At which biaxial strain in the (001) plane does the minimum direct gap of GeSnO2 (P4/nmm) reach 2.60 eV, within 0.01 eV? Calculations with HSE06@PBE in GPAW answer this. The geometries come from an earlier rev-vdW-DF2 relaxation. The calculations are limited to -0.8, 0, +0.8 and +1.6 %.

At 0 %, the starting value is 2.67 eV. This exceeds the target, but a single run cannot show the direction. At +0.8 %, the second run yields 2.64 eV.

From a straight line through the last two runs, the estimate is +1.87 %. The run at +1.6 %, nearest to it, gives 2.60 eV. The target, 2.60 eV, is met within tolerance, and the search ends.

The runs described above, in sequence:

```
strain (%)  minimum direct gap (eV)
0                              2.67
0.8                            2.64
1.6                            2.60
```